The task is to find, among 9 crystals that contain magnesium, a crystal whose volume per atom is 19.61 Å³ within 0.40 Å³. Each candidate is computed in turn with optB86b-vdW in VASP 6.6.1. The table gives the known mean atomic mass of the candidates.

```
candidate      structure  mean atomic mass (u)
Mg2Hg3SeS4           R3m                 85.76
Y2MgNiAu            Cmmm                 91.56
Mg2Ge3              C2/m                 53.30
Li2MgZrO4          I-4m2                 24.18
MgZr2BrN3         P4/mmm                 46.95
MgCuBi      half-Heusler                 98.94
Y2MgNiCu            Cmmm                 64.87
MgNiBi      half-Heusler                 97.33
MgZnO2              P3m1                 30.42
```

Since earlier results for crystals that contain magnesium show that a higher mean atomic mass mostly comes with a larger volume per atom, the mean atomic mass serves as a guide.

The first candidate is Li2MgZrO4, whose volume per atom comes out as 9.93 Å³. Too low, then. Next is Mg2Hg3SeS4, whose mean atomic mass of 85.76 u is higher, and it yields 25.54 Å³. Drawing a straight line through the last two points suggests a mean atomic mass of roughly 62.37 u. We take Y2MgNiCu, with 64.87 u, and obtain 20.51 Å³. A straight line through the last two results puts the target at a mean atomic mass of about 61.13 u. Of the remaining candidates, Mg2Ge3 (53.30 u) comes nearest and gives 19.60 Å³. Since this crystal meets the target, the search is complete after four runs.